### Target minimum optical phonon frequency within crystals that contain gallium

Sought among 10 crystals that contain gallium: a minimum optical phonon frequency of 44.09 cm⁻¹, within 4.00 cm⁻¹. Candidates are calculated one at a time with PET-OMat-S in UPET. The bulk modulus of the candidates, from earlier calculations:

| candidate | bulk modulus (GPa) |
|---|---|
| YGaIn3N5 (R3m) | 119.77 |
| Ga2Fe3Co3C (P4mm) | 174.78 |
| GaInBiAs (R3m) | 40.74 |
| GaIn2As2P5 (R3m) | 53.88 |
| LaGaAu (P6_3/mmc) | 66.06 |
| Ga5As2P3 (Cm) | 68.19 |
| AlGaNi2 (Heusler) | 155.90 |
| Sc2GaIn2N5 (C2/m) | 173.17 |
| AlGaIn2Sb3As (Cm) | 44.10 |
| MnGa2Fe (P4/mmm) | 98.71 |

Among crystals that contain gallium, those with a higher bulk modulus have mostly had a higher minimum optical phonon frequency in earlier results, which guides the search. The first candidate, Ga5As2P3, gives 67.49 cm⁻¹. The value is above the target, so the next candidate has a lower bulk modulus. This is GaInBiAs (40.74 GPa), which gives 34.22 cm⁻¹. A straight line through the last two results puts the target at a bulk modulus of about 48.88 GPa. Nearest among those left is AlGaIn2Sb3As (44.10 GPa), giving 36.63 cm⁻¹. Since the target is undershot, the next candidate is GaIn2As2P5, whose bulk modulus is higher at 53.88 GPa, and it returns 42.64 cm⁻¹. Close enough to 44.09 cm⁻¹, so this is the crystal sought.